To identify a crystal with a band gap of 0.9 eV (tolerance 0.2 eV) among 13 crystals that contain nitrogen, PBE calculations were run in Quantum ESPRESSO for one candidate at a time. These calculations were performed on structures previously relaxed with PBEsol.

For all candidates, the mean atomic mass had been determined previously. The values are listed below.

```
candidate         mean atomic mass (u)
Sb3N5 (Cmcm)                        54
ScAlInN3 (C2/m)                     38
TiW2CN2 (Amm2)                      76
AlN (rock salt)                     20
Hf2Nb2RuN5 (R3m)                    71
ScInN2 (Cm)                         47
Zr3CN2 (Immm)                       52
WN (wurtzite)                       99
Ti4Cr2CN (P-3m1)                    40
AlBN2 (Pmc2_1)                      16
B3PN2 (Cm)                          15
YGa2N3 (Cm)                         45
LiGeNO (Pca2_1)                     27
```

Earlier results for crystals that contain nitrogen had shown a tendency for those with a higher mean atomic mass to have a smaller band gap, and the search made use of this.

The search began with Sb3N5, which gave 0.3 eV.

As the last result was too low, the search moved to a lower mean atomic mass and took YGa2N3 (45 u), giving 1.2 eV.

A straight line through the last two results placed the target at a mean atomic mass of about 48 u. Of the remaining candidates, ScInN2 came closest (47 u) and gave 0.9 eV.

With this result, the crystal that was looked for had been found.